Which of 10 crystals of space group P3m1 has a minimum optical phonon frequency of 56.4 cm⁻¹, within 5.0 cm⁻¹? We calculate the minimum optical phonon frequency one candidate at a time with PET-OMAD-S in UPET. Here is the bulk modulus of each candidate, taken from earlier calculations.

```
candidate    bulk modulus (GPa)
Ca2SbCl                    30.0
WMoC                      283.7
Ga2In4As3P3                61.5
Ge11Pb                     56.7
TiTaCN                    274.9
ScAl2GaN4                 175.2
MgCd3Te2S2                 47.8
Sc3GaIn4N8                141.3
Zn3HgSe4                   57.2
Cu2AgIr                   183.4
```

Earlier results show a trend for crystals of space group P3m1. A higher bulk modulus usually comes with a higher minimum optical phonon frequency. We choose candidates with this in mind. For Ge11Pb, the first candidate, the minimum optical phonon frequency is 23.4 cm⁻¹. Below target. Sc3GaIn4N8 has a higher bulk modulus, 141.3 GPa, and gives 40.2 cm⁻¹. Since the result is too low, the next candidate has a higher bulk modulus: ScAl2GaN4, at 175.2 GPa, giving 54.0 cm⁻¹. This crystal fits, and the search is done after three runs.